The aim of this search is to find the strain along [001] under uniaxial stress at which the transverse strain of Si (diamond) reaches 0.3 %, within 0.1 %. Each run is a PBEsol calculation in Quantum ESPRESSO 7.5. Only the settings -1.6, -0.8, +0.8 and +1.6 % can be computed.

The search starts at +1.6 %, where the result is -0.4 %. So far the value is too low. It is known that a crystal that is stretched in one direction usually shrinks across it, and this points to -0.8 % as the next setting. The run there returns 0.2 %. This value matches 0.3 % within the tolerance, which ends the search.